The search covers 10 crystals of two elements, looking for a minimum direct gap of 4.7 eV give or take 0.2 eV. Each candidate is calculated in turn, with revPBE in FLEUR. Relaxation of the structures was done first, with PBEsol. The mean atomic mass of each candidate is already known and is listed below.

```
candidate,mean atomic mass (u)
MgH2 (rutile),9
GaAs (wurtzite),72
SiGe (Cm),50
SiGe (wurtzite),50
HfO2 (P4_2/mnm),70
AlP (zinc blende),29
PbSe (rock salt),143
FeAs2 (Pnnm),69
GeSe (R3m),76
GeS (R3m),52
```

For crystals of two elements, earlier results link a higher mean atomic mass with a smaller minimum direct gap in most cases. That trend steers the choice of candidate. For FeAs2, the first candidate, the minimum direct gap is 0.5 eV. Below the target, so the search moves to a lower mean atomic mass. MgH2, with 9 u, gives 4.7 eV. Having found the crystal that meets the target, the search stops after two runs.